We search 10 films with (001) faces that contain molybdenum for a crystal whose surface energy is 3.15 J/m² to within 0.10 J/m². Each candidate is calculated separately with PBEsol, using the unnamed code.

From earlier calculations we already know the mean nearest-neighbour distance of every candidate, as the following table shows.

| candidate | crystal structure | film | mean nearest-neighbour distance (Å) |
|---|---|---|---|
| W4Mo3(001) | I4/mmm | 11.0 Å | 2.6612 |
| WMoC(001) | P2_12_12 | 18.1 Å | 2.0782 |
| Nb2Mo3(001) | C2/m | 13.7 Å | 2.6487 |
| Ti2Mo5(001) | C2/m | 13.9 Å | 2.6051 |
| WMo2(001) | Cmcm | 8.9 Å | 2.6528 |
| MoPbO4(001) | I4_1/a | 6.0 Å | 1.8885 |
| Ta6Mo(001) | C2/m | 7.2 Å | 2.7105 |
| Fe2MoB4(001) | Immm | 6.2 Å | 1.9372 |
| W2MoSi6(001) | C222 | 19.8 Å | 2.5109 |
| Ba2MoO4(001) | I4/mmm | 20.2 Å | 2.2132 |

Among films with (001) faces that contain molybdenum, a larger mean nearest-neighbour distance has mostly gone with a higher surface energy in earlier results. This guides which candidate to try next. First, W2MoSi6(001) is calculated, with a result of 2.25 J/m². The value is too low. Ta6Mo(001), whose mean nearest-neighbour distance is larger at 2.7105 Å, comes next and gives 3.08 J/m². This crystal meets the target within the tolerance, and no further candidates need to be checked.